**Screening point defects in crystals that contain nitrogen by maximum gap near the Fermi level**

The question is which of 8 point defects in crystals that contain nitrogen has a maximum gap near the Fermi level of 5.40 eV, within 0.10 eV. I calculated the maximum gap near the Fermi level one candidate at a time with WC in SIESTA. For each candidate, the change in volume per atom is known from earlier calculations and is shown below.

```
candidate   crystal structure                                                             defect  change in volume (%)
Si3N4                  P6_3/m                                                            12.5% C                  2.84
Sr2NCl                   R-3m  O-doped, +1% biaxial strain in the (0001) plane, cell of 28 atoms                 -1.00
ScAl2InN4                R-3m                                                           12.5% Si                 -0.68
La3Si2N3O4               Immm                                                            12.5% F                  1.49
Al2Ga2InN5                R3m                                                            6.67% O                  1.15
GaN               zinc blende                                         Sb-doped, cell of 32 atoms                  3.85
NaCNO                     R3m                                          P-doped, cell of 32 atoms                  6.01
H4NF                   P6_3mc                                         Si-doped, cell of 36 atoms                  9.52
```

I chose the next candidate using a trend from earlier results: for point defects in crystals that contain nitrogen, a larger change in volume per atom mostly means a larger maximum gap near the Fermi level.

The first candidate is P-doped NaCNO, and its maximum gap near the Fermi level comes out as 3.42 eV.

To bring the value up, Si-doped H4NF is chosen for its larger change in volume per atom (9.52 %). Result: 5.40 eV.

So this crystal is the answer, after two runs.